Which of 13 films with (11-20) faces has an electron affinity of 3.842 eV, within 0.080 eV? The electron affinity is calculated with LDA in SIESTA 5.4.2, one candidate at a time. The crystal structures were relaxed beforehand with r2SCAN. Earlier calculations give the band gap for each candidate. The values are listed below.

```json
[
  {"candidate": "SiGe(11-20)", "crystal structure": "wurtzite", "film": "7.9 Å, H-capped", "band gap (eV)": 1.67},
  {"candidate": "Si(11-20)", "crystal structure": "R-3", "film": "16.4 Å, H-capped", "band gap (eV)": 0.28},
  {"candidate": "Zn2HgTe3(11-20)", "crystal structure": "P3m1", "film": "8.8 Å", "band gap (eV)": 1.42},
  {"candidate": "GaAlAs2(11-20)", "crystal structure": "R3m", "film": "6.0 Å", "band gap (eV)": 0.34},
  {"candidate": "Na2PdC2(11-20)", "crystal structure": "P-3m1", "film": "4.5 Å", "band gap (eV)": 1.41},
  {"candidate": "Al3Ga2As5(11-20)", "crystal structure": "R3m", "film": "6.0 Å", "band gap (eV)": 0.36},
  {"candidate": "ScInCu2O4(11-20)", "crystal structure": "P-3m1", "film": "8.1 Å", "band gap (eV)": 0.59},
  {"candidate": "AlGa2SbAs2(11-20)", "crystal structure": "P3m1", "film": "10.3 Å", "band gap (eV)": 0.67},
  {"candidate": "ScInN2(11-20)", "crystal structure": "R-3m", "film": "14.8 Å", "band gap (eV)": 0.56},
  {"candidate": "CdHg2Te3(11-20)", "crystal structure": "P3m1", "film": "4.6 Å", "band gap (eV)": 1.74},
  {"candidate": "Ga2In3As5(11-20)", "crystal structure": "R3m", "film": "4.2 Å", "band gap (eV)": 1.60},
  {"candidate": "PbClF(11-20)", "crystal structure": "P6_3/mmc", "film": "8.5 Å", "band gap (eV)": 3.78},
  {"candidate": "GeSnSeS(11-20)", "crystal structure": "R3m", "film": "4.0 Å", "band gap (eV)": 1.10}
]
```

Earlier work on films with (11-20) faces links band gap to electron affinity. A larger band gap mostly comes with a smaller electron affinity. The choice of candidates follows this.

1. We start with Na2PdC2(11-20), which gives 1.842 eV.
2. The value falls short. A smaller band gap should help, so GaAlAs2(11-20) (0.34 eV) is next. It gives 4.989 eV.
3. A linear estimate from the last two results points to a band gap of about 0.73 eV. The closest candidate left is AlGa2SbAs2(11-20), with 0.67 eV. Its result is 4.287 eV.
4. Drawing a straight line through the last two points gives a band gap near 0.88 eV. GeSnSeS(11-20), at 1.10 eV, is the nearest remaining choice. It yields 3.822 eV.

Its result meets the target of 3.842 eV. This crystal is the answer.